Task: find the biaxial strain in the (0001) plane that brings the in-plane stress of K3Cu3As2 (R-3m) to 0.685 GPa (tolerance 0.090 GPa). Method: PBE, program: VASP. The set of settings for which results can be obtained is limited to -3, -1.5, +1.5 and +3 %.

The first run, at +3 %, gives 0.960 GPa. The value so far is too high. Since more stretching needs more tensile stress, the next run uses -1.5 %. It gives -0.645 GPa. The target lies between the results at -1.5 % and +3 %, so the next run is at +1.5 %, between the two. It gives 0.534 GPa. No setting meets the tolerance. The target 0.685 GPa lies between the results for +1.5 % and +3 %, which are neighbours, but neither result is close enough. The closest is +1.5 %, with 0.534 GPa. A straight line between the two results reaches the target at about +2.0 %.

All runs are summarised below, in the order of execution.

| strain (%) | in-plane stress (GPa) |
|---|---|
| 3 | 0.960 |
| -1.5 | -0.645 |
| 1.5 | 0.534 |